# Matching a wanted basal-plane phonon-limited resistivity at 300 K within crystals that contain niobium

Among 12 crystals that contain niobium, one with a basal-plane phonon-limited resistivity at 300 K of 15.3 μΩ cm, within 1.0 μΩ cm, is sought. Candidates are calculated one at a time with PBEsol in the unnamed code. For each candidate, the Fermi velocity from earlier calculations is as follows.

```
candidate  structure  mean Fermi velocity (×10⁵ m/s)
NbAl2Ir       P4/mmm                           4.765
NbAlC2          R-3m                           6.794
NbPtRh2       P4/mmm                           3.802
NbAl        I4_1/amd                           4.373
TaNb3         P4/mmm                           4.857
TaNbMo2       P4/mmm                           6.985
NbCo2Rh       P4/mmm                           3.153
TiNbAl2        I-4m2                           3.279
Nb2AlC           R3m                           4.881
Nb2W          I4/mmm                           5.446
NbW2       CdI2 type                           8.033
TaNbC           P3m1                           3.448
```

Among crystals that contain niobium, those with a higher Fermi velocity have mostly had a lower basal-plane phonon-limited resistivity at 300 K in earlier results, and the choice of candidates follows this.

1. First candidate: Nb2W, giving 8.5 μΩ cm.
2. Too low, hence a lower Fermi velocity. NbAl, at 4.373 ×10⁵ m/s, gives 35.1 μΩ cm.
3. A straight line through the last two results puts the target at a Fermi velocity of about 5.172 ×10⁵ m/s. Of those left, Nb2AlC comes nearest (4.881 ×10⁵ m/s) and gives 11.7 μΩ cm.
4. A linear estimate from the last two results places the target near a Fermi velocity of 4.803 ×10⁵ m/s. The closest remaining candidate is NbAl2Ir, at 4.765 ×10⁵ m/s, giving 15.9 μΩ cm.

With the result inside the tolerance of the target, this crystal is the one sought. The search took four runs.